At which strain along [110] under uniaxial stress does the volume per atom of CaSe (rock salt) come to 25.156 Å³, within 0.010 Å³? Calculations with PBEsol in Quantum ESPRESSO 7.5 are used to answer this. The available settings are limited to -0.75, 0, +0.75 and +1.5 %.

At 0 %, the first calculation gives 25.249 Å³. So far the result is too high. It is known that stretching a crystal usually gives it more volume. This points to -0.75 % as the next setting, and it gives 25.156 Å³. The value falls inside the tolerance, which ends the search.